What we want is the biaxial strain in the (100) plane at which AlIn3Sb4 (Pmm2) has an in-plane stress of 0.65 GPa, give or take 0.10 GPa. To find it, we run PBEsol calculations in GPAW 26.7.0. The runs available to us cover -1.5, -0.75, +0.75 and +1.5 %, and nothing in between.

First we try −0.75 %, which gives −0.68 GPa. With the value too low, and given that more stretching needs more tensile stress, the next setting to try is +0.75 %. It gives 0.61 GPa. Close enough to 0.65 GPa, and the search ends after two runs.